Which of 12 crystals that contain tellurium has an effective electron mass of 0.353 mₑ, within 0.010 mₑ? To answer this, the effective electron mass is computed with MS2, using GPAW 26.7.0, for one candidate at a time.

The following table summarizes the band gap of the candidates, as obtained in earlier calculations.

| candidate | structure | band gap (eV) |
|---|---|---|
| CdTe | zinc blende | 1.022 |
| Li2Te | antifluorite | 2.847 |
| ZnTe | zinc blende | 1.608 |
| Cd4TeSeS2 | Cm | 0.782 |
| Mg4TeSeS2 | Cm | 2.561 |
| BeTe | zinc blende | 2.310 |
| Zn4TeSeS2 | Cm | 1.280 |
| Na2Te | antifluorite | 2.686 |
| AlGaCdTe4 | I-4 | 1.736 |
| Mg3Te2Se | P3m1 | 2.540 |
| PbTe | rock salt | 0.649 |
| K2Te | antifluorite | 2.656 |

For crystals that contain tellurium, earlier results show a general trend: where the band gap is larger, the effective electron mass is mostly larger. This trend guides the choice.

The calculation for K2Te, the first candidate, gives 0.325 mₑ. The value falls short of the target. The next choice is Li2Te, which has a larger band gap of 2.847 eV, and the calculation gives 0.355 mₑ. That result is within the tolerance, so this is the crystal that was sought.